I looked among 14 crystals of four elements for a mean nearest-neighbour distance of 1.74 Å, within 0.04 Å. The mean nearest-neighbour distance was calculated for one candidate after another, with PBE in VASP 6.6.1.

The known mean atomic mass of the candidates is as follows.

| candidate | mean atomic mass (u) |
|---|---|
| Cd2SiSnO6 (R3) | 46.8 |
| KHf2FeO6 (Amm2) | 54.8 |
| CaY4CdSe8 (F-43m) | 81.4 |
| TiTa2Nb2N5 (C2/m) | 66.6 |
| CsK3Hg4Sb4 (P2/m) | 128.3 |
| ZrTi3S5O3 (Amm2) | 36.9 |
| Li2ZnSi2O6 (P2) | 21.0 |
| Al3Ga4InSb8 (P3m1) | 90.5 |
| AlB5P5N (P31m) | 20.8 |
| ZrHf2Pb3O9 (P4/mmm) | 80.9 |
| HfTiPb2S6 (Pmm2) | 83.3 |
| K2Na2GeSe4 (Fddd) | 57.0 |
| RbKSeBr6 (P4/nmm) | 75.9 |
| Mg6Cd2CN (P4/mmm) | 39.7 |

I relied on a trend seen in earlier results for crystals of four elements: where the mean atomic mass is higher, the mean nearest-neighbour distance is mostly larger as well.

For the first candidate, RbKSeBr6, the mean nearest-neighbour distance is 2.87 Å. That is too high, so I turned next to a crystal with a lower mean atomic mass: Li2ZnSi2O6, whose mean atomic mass is 21.0 u. It gives 1.72 Å. I therefore take this crystal as the answer to the search, after two runs in total.